The target is a density of 4.634 g/cm³ for Ag3PS4 (Pmn2_1), within 0.010 g/cm³. To find the biaxial strain in the (001) plane that gives it, runs with r2SCAN in VASP 6.6.1 were made. At present, runs can be set up at 0, +1.2, +2.4 and +3.6 % only.

Starting at 0 %, the calculation yields 4.703 g/cm³.

Because stretching a crystal usually lowers its density, a value that is too high calls for a move toward +1.2 %. The run there gives 4.660 g/cm³.

From a linear estimate through the last two runs, the target lies at about +1.9 %. The closest setting, +2.4 %, gives 4.607 g/cm³.

Neither +1.2 % nor +2.4 % comes within the tolerance, although their results enclose 4.634 g/cm³ and no setting lies between them. Of the two, +1.2 % is closer, with 4.660 g/cm³. Interpolating linearly gives about +1.8 % as the point where 4.634 g/cm³ would be reached.